Adjusting the thickness of a film with (110) faces to bring MgO (rock salt) to a target band gap

The task is to find the thickness of a film with (110) faces for which the band gap of MgO (rock salt) equals 1.97 eV, allowing 0.04 eV. Runs are done with PBEsol in FLEUR. We are restricted to 4.5, 7.4, 10.4 and 13.4 Å. Any other setting cannot be run.

At 4.5 Å the result is 1.33 eV.

A value below the target at the end of the range leaves only one direction open. The run with 10.4 Å comes next and gives 2.12 eV.

With the target between the values at 4.5 Å and 10.4 Å, the next run is at 7.4 Å. That gives 1.95 eV.

This is close enough to 1.97 eV, so the search ends here, after three runs.